This section searches 8 crystals of space group P2/m that contain cobalt for a maximum zone-centre phonon frequency without LO shift of 408.54 cm⁻¹, within 6.00 cm⁻¹. Each candidate is calculated in turn with PBEsol in VASP.

For every candidate, the mean atomic mass is already known. It is given in the table below.

```
candidate  mean atomic mass (u)
Al5Co                      32.3
CoNiSe4                    72.3
Al2CoNi                    42.9
MnFeCo2                    57.2
Mn2CoNi                    56.9
CoAuSb4                   123.8
Al7Co                      31.0
Al2CoCu                    44.1
```

For crystals of space group P2/m that contain cobalt, earlier results link mean atomic mass and maximum zone-centre phonon frequency without LO shift. A higher value of one mostly comes with a lower value of the other. The choice of candidates follows this. CoAuSb4 is calculated first. It gives 268.23 cm⁻¹. This result is too low. A crystal with a lower mean atomic mass is therefore next. This is CoNiSe4, with a mean atomic mass of 72.3 u. It gives 245.34 cm⁻¹. The result for CoNiSe4 departs from the expected trend. The mean atomic mass does not account for everything. Further candidates follow. Since the result was too low, the next candidate was chosen with a lower mean atomic mass. This was Al7Co (31.0 u), which gave 409.43 cm⁻¹. The result matches the target of 408.54 cm⁻¹ within the tolerance. The search ends with this crystal.